The target for NbVO5 (Pmn2_1) is a minimum direct gap of 2.08 eV, within 0.03 eV. The setting to find is the thickness of a film with (100) faces, and PBE calculations in GPAW 26.7.0 are used for it. Calculations can be done at 3.7, 5.6, 7.4 and 9.3 Å and at no other setting.

The search begins at 3.7 Å, with a result of 2.41 eV.

We started at the end of the range, and the result came out too high. That leaves settings on one side only. Next is 7.4 Å, which gives 2.10 eV. That is within the tolerance, so the search stops here.